One candidate at a time, Stillinger-Weber calculations in LAMMPS 22 Jul 2025 give the elastic constant C12 of 11 crystals of space group P3m1 until one reaches 68.35 GPa, within 1.00 GPa. Known from earlier calculations, the volume per atom values of the candidates are as follows.

```
candidate,volume per atom (Å³)
Zn5HgSe3S3,22.3
ZnHg2S3,23.2
Zn2Cd2Te2SeS,27.3
Zn6Cd2Se3S5,22.0
Cd3Hg3Te4Se2,31.7
Cd4TeSeS2,27.6
Zn5HgTe3S3,25.0
Zn5Hg3S8,21.7
Cd8TeSe3S4,26.9
ZnCd3Te2Se2,29.3
Zn5CdSe3S3,22.2
```

In earlier results on crystals of space group P3m1, volumes per atom and elastic constants C12 mostly move in opposite directions: a larger volume per atom, a lower elastic constant C12. That guides the choice. First up: Zn2Cd2Te2SeS. Result: 38.53 GPa. The last result is below the target, so the search moves to a smaller volume per atom. Zn6Cd2Se3S5, with 22.0 Å³, gives 55.35 GPa. To bring the value up, the next candidate has a smaller volume per atom: Zn5Hg3S8 (21.7 Å³). It returns 67.66 GPa. This is the crystal that was looked for.